# Exercise: screening crystals of space group Cm that contain selenium for a chosen volume per atom

Among 13 crystals of space group Cm that contain selenium, which one has a volume per atom of 30.98 Å³, within 0.20 Å³? I find out with PBE calculations in VASP, one crystal at a time. Below is the mean atomic mass of all candidates, known before the search.

```
candidate,mean atomic mass (u)
Mg3ZnCd2Se3S3,58.02
MgPb4Te2Se3,134.52
Hg3SeS2,124.14
Cd6Se5S,91.78
Cd3SeS2,80.05
Mg4Zn3HgTe6Se2,88.59
Zn3SeS2,56.54
ZnCd3Te2Se2,101.97
Ge6TeSe3S2,72.03
PtGeSb2TeSe4,106.08
Ge6SnTe6Se,99.93
Zn2Cd2HgSe5,95.10
GeSnSb2Te3Se2,108.40
```

To pick candidates, I rely on what earlier results show for crystals of space group Cm that contain selenium: those with a higher mean atomic mass mostly have a larger volume per atom.

1. My first calculation is for Cd3SeS2, which gives 27.31 Å³.
2. The result is below the target. I therefore choose GeSnSb2Te3Se2, with a higher mean atomic mass of 108.40 u, and get 31.67 Å³.
3. I draw a straight line through the last two points and read off a mean atomic mass of about 103.91 u. Among those left, ZnCd3Te2Se2 (101.97 u) is nearest, and I get 31.13 Å³.

This is the crystal I was after, which ends the search.